One of 14 crystals of space group I-42d with a band gap of 3.254 eV, within a tolerance of 0.100 eV, is sought. The candidates are calculated in turn with r2SCAN, using VASP 6.6.1. For each candidate, the formation energy has already been calculated. The values are given below.

| candidate | formation energy (eV/atom) |
|---|---|
| Sn3Pb | 0.118 |
| SnS2 | −0.430 |
| GeS2 | −0.407 |
| SiS2 | −0.755 |
| In2SbAs | −0.309 |
| TlAgSe2 | −0.250 |
| CO2 | −0.997 |
| Ga2GeSe | −0.351 |
| BSi2Sb | 0.134 |
| CuInS2 | −0.648 |
| CuBS2 | −0.460 |
| CdSiP2 | −0.283 |
| Be2SeS | −1.074 |
| AlAgS2 | −0.923 |

The choice is guided by a trend seen in earlier results for crystals of space group I-42d: among them, a higher formation energy mostly goes with a smaller band gap.

A value of 1.615 eV results for CdSiP2, the first candidate. A crystal with a lower formation energy is needed because the last value is too low. The choice falls on CuInS2 (formation energy −0.648 eV/atom), which gives 0.386 eV. Against the expectation from the rule of thumb, the value for CuInS2 lies further from the target. It follows that the formation energy is not all that matters, and further candidates are examined. To raise the result, a crystal with a lower formation energy is required, and Be2SeS, with −1.074 eV/atom, is selected. It gives 3.279 eV. The result lies within the tolerance of the target, so this is the crystal that was looked for, and the search is concluded after three runs.